Problem: find the pressure for which the lattice parameter a of Sr2CaMoO6 (Fm-3m) equals 8.129 Å within a tolerance of 0.004 Å. Calculations use PBEsol in SIESTA 5.4.2. Consider only 0, 1.5, 3 and 4.5 GPa, since runs at any other setting are not possible here.

Start with 0 GPa. The result is 8.219 Å. The value so far is too high. Since pressure usually shortens the lattice parameters, the next setting is 3 GPa. It gives 8.159 Å. Drawing a straight line through the last two results puts the target near 4.5 GPa. The closest setting available is 4.5 GPa. It gives 8.130 Å. Since this agrees with the target 8.129 Å within the tolerance, the search stops here.